I wanted to know at which share of Cl replaced by Te the lattice parameter c of BeCl2 (Ibam) reaches 5.205 Å, within 0.007 Å. I answered this with calculations using r2SCAN+D3(BJ) in VASP. The answer has to come from runs at 0, 5, 12.5 and 25 %, as I cannot run at any other setting.

A first calculation at 5 % gives 5.232 Å. Too high, but from one run alone I could not tell which way to move. A second run at 12.5 % gives 5.281 Å. A straight line through the two latest runs points to about 0.9 %. The nearest available setting is 0 %, where I obtained 5.201 Å. The result meets the target of 5.205 Å within the tolerance, so the search ends after three runs.